**Finding the share of Pt replaced by Zn that gives BaPt5 (P6/mmm) a chosen lattice parameter c**

The task is to find the share of Pt replaced by Zn at which BaPt5 (P6/mmm) has a lattice parameter c of 4.3397 Å, to within 0.0020 Å. The calculations use PBE in Quantum ESPRESSO. Only the following settings are available for runs: 0, 3.33, 6.67 and 10 %.

Starting at 10 %, we find 4.3101 Å. An initial calculation at the limit of the range gave a value below the target. Only settings in one direction are therefore left, and 6.67 % follows with 4.3301 Å.

The change was in the right direction but too small. Going further, to 0 %, we find 4.3514 Å. The linear estimate from the last two runs is about 3.7 %. The nearest setting we can use is 3.33 %, and it yields 4.3402 Å. We can stop here: at 3.33 % the value is 4.3402 Å, close enough to the target of 4.3397 Å.

It helps to see all the runs together. The table gives them in the order in which they were done.

\begin{tabular}{lr}
\hline
share replaced (\%) & c (Å) \\
\hline
10 & 4.3101 \\
6.67 & 4.3301 \\
0 & 4.3514 \\
3.33 & 4.3402 \\
\hline
\end{tabular}